# Search among crystals with the half-Heusler structure for a wanted maximum zone-centre phonon frequency without LO shift

This search went through 12 crystals with the half-Heusler structure to find one with a maximum zone-centre phonon frequency without LO shift of 226.50 cm⁻¹, within 8.00 cm⁻¹, with the maximum zone-centre phonon frequency without LO shift obtained for each candidate in turn from PBEsol calculations in CP2K.

Before the search, the mean atomic mass of every candidate was already known. The values are listed here.

```
candidate  mean atomic mass (u)
NbCoSi                    59.97
VCoSi                     45.99
MnPtSb                   123.93
TiCoAs                    60.57
YPtP                     104.99
YPtAs                    119.64
TaNiSi                    89.24
ZnHgAs                   113.63
TaCoSi                    89.32
RuSiGe                    67.26
VFeP                      45.92
TaFeSb                   119.52
```

Earlier results for crystals with the half-Heusler structure showed that those with a higher mean atomic mass mostly had a lower maximum zone-centre phonon frequency without LO shift, and this guided the choice of candidates.

TiCoAs was taken first, and its maximum zone-centre phonon frequency without LO shift came out at 293.10 cm⁻¹. That was too high, so a crystal with a higher mean atomic mass came next: TaNiSi, whose mean atomic mass was 89.24 u. It gave 317.68 cm⁻¹. With TaNiSi, the result moved away from the target although the rule of thumb suggested otherwise, so the mean atomic mass was not the only factor at work. The search continued. Since the value was too high, the next candidate had a higher mean atomic mass. This was YPtAs, with a mean atomic mass of 119.64 u, and it gave 198.45 cm⁻¹. A straight line through the last two results put the target at a mean atomic mass of about 112.49 u. Of the candidates left, ZnHgAs came nearest, at 113.63 u, and it gave 99.45 cm⁻¹. Against expectation from the rule of thumb, the value for ZnHgAs moved away from the target, so other factors besides mean atomic mass played a part. The search was continued. With the result too low, we chose TaCoSi, whose mean atomic mass of 89.32 u was lower. Its calculation gave 347.44 cm⁻¹. A linear estimate from the last two results placed the target near a mean atomic mass of 101.18 u. The closest remaining candidate was YPtP (104.99 u), which gave 232.10 cm⁻¹. This crystal met the requirement, and no further candidates were checked.